Screening crystals of space group P3m1 for a target volume per atom

Which of these 11 crystals of space group P3m1 has a volume per atom of 11.306 Å³, within 0.700 Å³? I calculated the volume per atom one candidate at a time with SevenNet-0 in SevenNet. Known mean atomic mass for all candidates:

\begin{tabular}{lr}
\hline
candidate & mean atomic mass (u) \\
\hline
CoPdPt & 120.14 \\
NiPtAsI & 113.90 \\
VW7N8 & 90.62 \\
Hg3TeS2 & 132.25 \\
Al4In2Sb4AsP & 77.54 \\
ZnInNiSn & 89.40 \\
Zn5HgO6 & 51.96 \\
Zn5Cd2GeO8 & 47.02 \\
NbSi5C6 & 25.45 \\
GaCo3Cu4 & 62.59 \\
ScGaN2 & 35.67 \\
\hline
\end{tabular}

The choice leans on earlier results for crystals of space group P3m1, where a higher mean atomic mass has mostly meant a larger volume per atom.

I started with Zn5Cd2GeO8, which gives a volume per atom of 13.924 Å³. The result is above the target, so the next candidate should have a lower mean atomic mass. ScGaN2 has 35.67 u and comes out at 13.261 Å³. Too high. Going to a lower mean atomic mass, I picked NbSi5C6 (25.45 u), which gives 11.079 Å³. So this crystal is the one, and no further candidates need checking.